This search asks at which biaxial strain in the (0001) plane the band gap of Si3N4 (P6_3/m) reaches 3.87 eV, within 0.02 eV. PBEsol+D3(BJ) calculations in SIESTA 5.4.2 answer it. Runs exist only at the following settings: -1, -0.5, 0, +0.5 and +1 %.

Starting at 0 %, the calculation gives 4.06 eV.

The result exceeds the target. To learn which way to move, we add a run at +0.5 % and get 4.14 eV.

A straight line through the last two runs reaches the target at about -1.19 %. The nearest available setting is -1 %, which gives 3.87 eV.

That matches the target of 3.87 eV within the tolerance, and the search ends after three runs.

All runs mentioned above appear in the table below, from first to last.

```
strain (%)  band gap (eV)
0                    4.06
0.5                  4.14
-1                   3.87
```